**Share of Al replaced by Ga as a means of setting the mean nearest-neighbour distance of AlCdAsSe (R3m)**

For AlCdAsSe (R3m), we seek the share of Al replaced by Ga that yields a mean nearest-neighbour distance of 2.488 Å to within 0.001 Å, by means of r2SCAN calculations in VASP. The settings considered here are limited to 0, 33.3, 66.7 and 100 %.

The search begins at 66.7 %, where the value is 2.495 Å. This exceeds the target, and a single run does not indicate the direction of change, so a second run is performed at 100 %, giving 2.502 Å. A linear estimate from the two latest runs gives approximately 33 %. Running at the nearest available setting, 33.3 %, yields 2.488 Å. As this matches 2.488 Å within the tolerance, the procedure is complete after three runs.